Among 13 single layers that contain tellurium, one with an in-plane Young's modulus of 54.9 N/m is sought. The tolerance is 1.0 N/m. Candidates are calculated one after the other with PET-OMat-S+D3(BJ) in UPET. The table below shows the mean nearest-neighbour distance for each candidate. These values come from earlier calculations.

```
candidate    mean nearest-neighbour distance (Å)
In6TeSe3S2                                 2.632
GaTe                                       2.563
ScSbTe3                                    2.927
AlGaTe2                                    2.581
AlInTe2                                    2.711
Y2Te3                                      3.010
Al3GaIn2Te6                                2.639
BiSbTe3                                    3.048
Al6TeSe3S2                                 2.421
WMoTe4                                     2.722
Al3Ga2InTe6                                2.608
InSbTe3                                    2.966
Ga6TeSe3S2                                 2.444
```

The candidates are single layers that contain tellurium. For such single layers that contain tellurium, earlier results link a larger mean nearest-neighbour distance with a lower in-plane Young's modulus in most cases. The choice relies on this link.

The first candidate is WMoTe4. Its in-plane Young's modulus comes out at 79.3 N/m. The result is too high. Next comes BiSbTe3, with a larger mean nearest-neighbour distance of 3.048 Å. Its value is 44.6 N/m. Linear estimate: the target lies at a mean nearest-neighbour distance of about 2.951 Å. Among those left, InSbTe3 is closest, with 2.966 Å. It gives 48.7 N/m. That is too low. The next candidate has a smaller mean nearest-neighbour distance. It is ScSbTe3, with a mean nearest-neighbour distance of 2.927 Å. It gives 54.6 N/m. The match is found. The search ends here, after four runs.